Our question: among 14 crystals that contain zirconium, which one has a volume per atom of 12.47 Å³, to within 0.30 Å³? Each candidate is calculated separately with SevenNet-0 in SevenNet. We already have the mean atomic mass for all the candidates, as listed here.

```
candidate	mean atomic mass (u)
ZrHfTiN3 (I4mm)	59.93
Zr3HfS8 (Amm2)	59.05
ZrSiC2 (P6_3mc)	35.83
Zr3HfS8 (P-42m)	59.05
ZrRuPb2O6 (P4/mmm)	70.27
ZrHfW4 (F-43m)	167.51
ZrO2 (rutile)	41.07
Zr2SnC (P6_3/mmc)	78.29
Sc4ZrHfO10 (Amm2)	38.10
Ba2ZrRuO6 (P4/mmm)	56.29
ZrTiV2O8 (C222)	30.75
Zr2SnPbO6 (R3m)	60.44
ZrHf6MoN4 (Imm2)	109.51
Zr10Al3Sb3 (P-62m)	84.90
```

Among crystals that contain zirconium, earlier results show that the volume per atom is mostly larger when the mean atomic mass is higher. This guides our choice of candidate.

First up is Ba2ZrRuO6, for which we obtain 14.48 Å³. Too high. The next candidate should have a lower mean atomic mass, so we take ZrSiC2, at 35.83 u, and get 13.16 Å³. We are above the target, so we go to ZrTiV2O8, whose mean atomic mass of 30.75 u is lower. This gives 12.38 Å³. This is within the tolerance of the target, so this crystal is the one we were looking for.